The question is which of 12 crystals of space group Pm-3m that contain nitrogen has a bulk modulus of 70 GPa. A tolerance of 8 GPa is allowed. Each candidate is calculated one at a time with PBEsol in the unnamed plane-wave code.

The table gives the mean nearest-neighbour distance for each candidate. These values come from earlier calculations.

\begin{tabular}{lr}
\hline
candidate & mean nearest-neighbour distance (Å) \\
\hline
Cr4C3N & 2.02 \\
Sc3ZrN4 & 2.24 \\
Hf3VN4 & 2.22 \\
Co4N & 1.99 \\
GaCd3N & 2.46 \\
MgHf3N4 & 2.23 \\
NbSi3N4 & 2.14 \\
Zr4C3N & 2.32 \\
Zr3HfCN3 & 2.28 \\
La3YN & 2.78 \\
Ti4BN3 & 2.13 \\
Ti3CdN & 2.24 \\
\hline
\end{tabular}

Among crystals of space group Pm-3m that contain nitrogen, a larger mean nearest-neighbour distance mostly goes with a lower bulk modulus. Earlier results show this. We use it to pick the next candidate.

1. We start with Zr3HfCN3. The result is 266 GPa.
2. The result lies above the target. So we move to a larger mean nearest-neighbour distance. GaCd3N, with 2.46 Å, gives 74 GPa.

This crystal fits. The search is complete after two runs.